The target is an effective hole mass of 2.67 mₑ, with a tolerance of 0.10 mₑ. We compute candidates from 10 crystals that contain germanium one after the other, using PBEsol in SIESTA.

For each candidate, the band gap is known from earlier calculations. The table lists these values.

```
candidate	band gap (eV)
Ge2SnO4 (Pbam)	1.325
Si2Ge3PbN8 (C2)	1.334
Zr3GeO8 (R-3m)	2.177
Mg2SiGeO6 (Cm)	3.124
Ge4PbTe3Se2 (Cm)	0.297
Si4Ge (R3m)	0.460
SiGe3O8 (C2)	3.757
Ti5Pt5Si2Ge3 (R3m)	0.883
Si5GeN8 (Pm)	3.867
ZrGeO4 (P2_1/c)	2.277
```

For crystals that contain germanium, earlier results link a larger band gap with a larger effective hole mass in most cases. The next choice relies on this.

For Si4Ge, the first candidate, we obtain an effective hole mass of 0.18 mₑ. Too low. Next comes SiGe3O8, with a larger band gap of 3.757 eV. We obtain 2.72 mₑ. The result lies within the tolerance. We take this crystal as the answer and end the search.